Matching a set minimum direct gap among crystals of four elements

Target: a minimum direct gap of 0.45 eV, within 0.10 eV, among 15 crystals of four elements. Candidates are run one by one with r2SCAN in the unnamed plane-wave code.

Known formation energy of the candidates, from earlier calculations, is listed below.

```
candidate    structure  formation energy (eV/atom)
La4CdS6O        P6_3mc                       -2.43
Sr2GaSbO6         I4/m                       -2.47
Li2MgZrO4        I-4m2                       -2.95
LiPTeO6           Imma                       -1.57
AlGa2As2P         P3m1                       -0.54
In2Ag2TeSe3         C2                       -0.49
Cd2GeSnO6           R3                       -1.59
NbAl2SbO8           Cm                       -2.64
BaCdBiF         P4/nmm                       -1.94
Ti2GeSnO8         Immm                       -2.57
YAl2InO6            Cm                       -2.91
ZrSiN2O           P2_1                       -1.95
AlGa3P2N2           Cm                       -0.49
TiZn2GeO6           R3                       -2.17
Al2Ga4As3P3       P3m1                       -0.53
```

The choice is guided by earlier results for crystals of four elements: where the formation energy is higher, the minimum direct gap is mostly smaller.

The search starts with Cd2GeSnO6, which gives 1.64 eV. That is too high, so a crystal with a higher formation energy is next: Al2Ga4As3P3, at -0.53 eV/atom. It gives 1.44 eV. Too high, so next is In2Ag2TeSe3, with its higher formation energy (-0.49 eV/atom). It comes out at 0.42 eV. This crystal is the one looked for, found after three runs.